**Search over biaxial strain in the (110) plane for a target mean nearest-neighbour distance of TiAlIrRu (P4mm)**

Target: mean nearest-neighbour distance of TiAlIrRu (P4mm) equal to 2.615 Å, within 0.001 Å. The biaxial strain in the (110) plane needed is found from PBE calculations in Quantum ESPRESSO. Only the settings 0, +1.2, +2.4 and +3.6 % are available for calculation.

At +3.6 %, 2.609 Å is obtained.

Since the first run, at the outermost setting, came out too low, the search is confined to the settings on one side of it. The next run, at +2.4 %, gave 2.614 Å.

The result lies within the tolerance of the target, so the search was ended after two runs.